Runs with MACE-MPA-0 in MACE are used to pin down the biaxial strain in the (100) plane at which the density of NaCa2LaTi4O12 (P-42m) equals 4.367 g/cm³, to within 0.006 g/cm³. Only -0.8, 0, +0.8 and +1.6 % are on offer as run settings.

We begin at 0 %, which gives 4.453 g/cm³. Because stretching a crystal usually lowers its density, and the current value is too high, +0.8 % is the setting to try next. It gives 4.409 g/cm³. The last two runs, joined by a straight line, point to roughly +1.56 %. Running at +1.6 %, the nearest available, gives 4.367 g/cm³. That is within the tolerance of the target, so the search stops here after three runs.